The task is to find the biaxial strain in the plane normal to [001] at which Li2S (antifluorite) has a minimum direct gap of 4.01 eV, to within 0.02 eV. The calculations use PBEsol in the unnamed code. Keep in mind that runs are possible only at -3, -2, -1, -0.5, 0, +0.5, +1, +1.5, +2, +2.5 and +3 %.

We start at +0.5 % and obtain 4.16 eV. Since the result is too high and one run gives no direction, we add a run at +1.5 %. It gives 4.05 eV.

The linear estimate from the two latest results is about +1.86 %. The closest setting to that is +2 %, which gives 4.00 eV. This matches the target of 4.01 eV within the tolerance, so the search stops after three runs.